# Target density of states near the Fermi level for TiCoSi (P-62m): search over thickness of a film with (10-10) faces

Task: find the thickness of a film with (10-10) faces at which the density of states near the Fermi level of TiCoSi (P-62m) reaches 0.80 states/eV per atom, within 0.01 states/eV per atom. Each run calculates the density of states near the Fermi level with r2SCAN in the unnamed code. The structures were relaxed beforehand with PBE. Only the settings 5.2, 10.4, 15.6 and 20.9 Å are available for runs.

A first run at 5.2 Å yields 1.06 states/eV per atom. The first run was made at an end of the range, and its value exceeds the target. This leaves settings on one side only, and 15.6 Å, run next, gives 0.84 states/eV per atom.

The direction was right but the step too short. Going further, to 20.9 Å, gives 0.80 states/eV per atom. This is within the tolerance, so the search ends.

The table below lists all runs described above, in the order in which they were made.

| thickness (Å) | DOS within 0.2 eV of the Fermi level (states/eV per atom) |
|---|---|
| 5.2 | 1.06 |
| 15.6 | 0.84 |
| 20.9 | 0.80 |